Among 9 crystals of three elements, one is sought whose mean nearest-neighbour distance equals 2.480 Å, to within 0.020 Å. Candidates are calculated one after another with PBE, using VASP 6.6.1.

For all candidates, the mean atomic mass is available beforehand and appears in the table that follows.

```
candidate	mean atomic mass (u)
W3TeO12 (Pmmm)	54
GaIn5N6 (P3m1)	61
Ga4As3P (Pmm2)	67
Ta5NbC6 (P-3m1)	89
ZnSn2S3 (P3m1)	66
NiCuRu (Fmm2)	74
CuGeO2 (P4/nmm)	42
ZnAuGe2 (Pmn2_1)	102
Co4Ni3Mo (P-4m2)	63
```

The choice of candidates rests on earlier findings for crystals of three elements, according to which their mean atomic masses and mean nearest-neighbour distances mostly increase together.

Starting with GaIn5N6, the calculated mean nearest-neighbour distance amounts to 2.126 Å.

Because this value is below the target, the next calculation concerns NiCuRu, whose mean atomic mass is higher, at 74 u. It returns 2.488 Å.

With this value the search is complete, as this crystal meets the requirement.